The target is a density of states near the Fermi level of 0.428 states/eV per atom within 0.030 states/eV per atom. Candidates are 13 crystals that contain molybdenum, calculated successively with LDA in Quantum ESPRESSO.

Earlier calculations give the mean nearest-neighbour distance of each candidate:

```
candidate         mean nearest-neighbour distance (Å)
NiMo (WC type)                                 2.5934
ScCrMo2 (P2/m)                                 2.6165
RuMo (P-3m1)                                   2.6394
HfRu2MoN2 (P4mm)                               2.0492
ZrCrMo2 (P2/m)                                 2.6338
Hf2Mo2C3N (R3m)                                2.1861
HfMoTeS3 (P3m1)                                2.5103
WMoSi4 (C2/m)                                  2.5748
Ti2RuMo (P4/mmm)                               2.6402
ZrMoSi2 (R-3m)                                 2.5143
TiMo (CsCl type)                               2.6825
MoSiC2 (P-4m2)                                 1.9209
HfMoSi2C4 (P3m1)                               1.9292
```

For crystals that contain molybdenum, earlier results link a larger mean nearest-neighbour distance mostly to a higher density of states near the Fermi level. This guides the selection.

1. First, WMoSi4 is calculated: 0.083 states/eV per atom.
2. The value is too low. TiMo, with a larger mean nearest-neighbour distance (2.6825 Å), gives 1.592 states/eV per atom.
3. A linear estimate places the target near a mean nearest-neighbour distance of 2.5994 Å. The closest remaining candidate, NiMo at 2.5934 Å, yields 0.928 states/eV per atom.

The search ends without a match. The results so far and the guiding rule place the wanted mean nearest-neighbour distance between 2.5748 Å and 2.5934 Å, but no untried candidate falls in this interval. The closest result is that of WMoSi4, at 0.083 states/eV per atom.